Out of 11 crystals of space group Imma, which has a formation energy of -1.44 eV/atom, within 0.08 eV/atom? I computed candidates one after another with PBEsol in VASP.

Each candidate's volume per atom, from earlier calculations:

| candidate | volume per atom (Å³) |
|---|---|
| MgSn2PbTe4 | 30.577 |
| TiSnS4 | 21.187 |
| Zr3TiN4 | 11.274 |
| Si2C | 12.112 |
| PdPbO2 | 14.841 |
| Mg2ZrO4 | 11.784 |
| YAlS3 | 19.415 |
| CdPbTe2 | 30.162 |
| Cd2SnO4 | 14.063 |
| SiGeSn | 25.412 |
| PbSnS2 | 24.678 |

Going by past results for crystals of space group Imma, those with a larger volume per atom mostly show a higher formation energy, and the candidate is chosen accordingly. First candidate PbSnS2, result -0.50 eV/atom. Above the target. A smaller volume per atom is tried with YAlS3 (19.415 Å³), which gives -1.50 eV/atom. So this one matches -1.44 eV/atom, and the search ends here.